# Adjusting the share of Co replaced by In to obtain a chosen distance to the site's neighbours for CoSi (CsCl type)

To find the share of Co replaced by In at which CoSi (CsCl type) has a distance to the site's neighbours of 2.58 Å, within 0.01 Å, a series of PBEsol calculations was run in the unnamed code. Runs can be performed at 0, 3.12, 6.25 and 12.5 %, and at no settings in between.

The search begins at 12.5 %, with a result of 2.61 Å. The opening run sat at one end of the available settings, and the value it produced was too high. The remaining candidates all lie on one side, so 6.25 % comes next. Its result is 2.60 Å. The direction was correct, but the step fell short. Continuing to 0 % gives 2.38 Å. Since the results at 0 % and 6.25 % bracket the target, 3.12 % is tried next and yields 2.58 Å. The result lies within the tolerance, and the search is complete after four runs.